## Biaxial strain in the (100) plane and the strain normal to the plane of LuOs2Si2 (I4/mmm)

For LuOs2Si2 (I4/mmm), the question was at which biaxial strain in the (100) plane its strain normal to the plane would equal 1.1 %, within 0.2 %. It was answered with PET-OMat-S calculations run in UPET 0.3.1. The settings open to the runs were limited to -3, -1.5, +1.5 and +3 %.

A first run was made at -3 %, giving 2.4 %. At this point the result was too high. It is known that a crystal that is stretched in a plane usually gets thinner across it, so the search moved to -1.5 %. This gave 1.2 %. This met the target within the tolerance. In all, two runs were made.